The formation energy is to be −0.47 eV/atom, within 0.01 eV/atom, for one of 10 crystals that contain phosphorus. Candidates are calculated singly with revPBE+D3(BJ), using SIESTA. The following table lists the mean nearest-neighbour distance for each candidate, taken from earlier calculations.

| candidate | structure | mean nearest-neighbour distance (Å) |
|---|---|---|
| Al3AsP2 | P3m1 | 2.36 |
| Ga3SbAsP | Imm2 | 2.47 |
| In3SbP2 | P3m1 | 2.60 |
| Ga3AsP2 | P3m1 | 2.38 |
| Ga3SbP2 | P3m1 | 2.41 |
| In3AsP2 | P3m1 | 2.57 |
| In3SbAsP | Imm2 | 2.65 |
| In4Sb3P | P-43m | 2.69 |
| Al2In2Sb2AsP | Pm | 2.55 |
| In4SbP3 | P-43m | 2.60 |

For crystals that contain phosphorus, earlier results show the formation energy is mostly higher where the mean nearest-neighbour distance is larger. That points the way.

We begin with In3SbP2, which gives −0.03 eV/atom. The value is too high. Moving to a smaller mean nearest-neighbour distance, Al3AsP2 (2.36 Å) gives −0.47 eV/atom. The result agrees with the target of −0.47 eV/atom within the tolerance, so this is the crystal sought.